A crystal with a set longitudinal speed of sound, sought among crystals of two elements

Target: a longitudinal speed of sound of 4.1 km/s, within 0.1 km/s, among 10 crystals of two elements. Each candidate is calculated in turn with PBE in CP2K 2026.2. Known in advance for all candidates is the mean atomic mass, given in the following table.

```
candidate    structure  mean atomic mass (u)
Pd3Ir       Cu3Au type                   128
YSb          rock salt                   105
TiFe         CsCl type                    52
ZnS        zinc blende                    49
TiO2            rutile                    27
WSn2            P6_422                   140
TaNb3            Fm-3m                   115
V2W        cubic Laves                    95
AlP           wurtzite                    29
YAl2       cubic Laves                    48
```

The choice was guided by earlier results for crystals of two elements: where the mean atomic mass is higher, the longitudinal speed of sound is mostly lower.

Pd3Ir is calculated first. Its longitudinal speed of sound comes out as 4.8 km/s. Since the last value exceeds the target, a candidate with a higher mean atomic mass is chosen. WSn2 (140 u) gives 4.2 km/s. The crystal sought has been found.